## Finding the pressure that gives TiCu (P4/nmm) a wanted lattice parameter c

At which pressure does TiCu (P4/nmm) have a lattice parameter c of 5.815 Å, within 0.003 Å? To find out, we run PBEsol calculations in the unnamed code at several settings. Calculations are available only at 0, 1.5, 3, 4.5 and 6 GPa, so the answer has to be chosen from among these settings.

The first run, at 0 GPa, gives 5.835 Å. As the value we have is too high, we use the fact that pressure usually shortens the lattice parameters to decide where to go next. This points to 1.5 GPa, for which the calculation gives 5.817 Å. Since this lies within the tolerance of the target value, we stop here, having made two runs in total.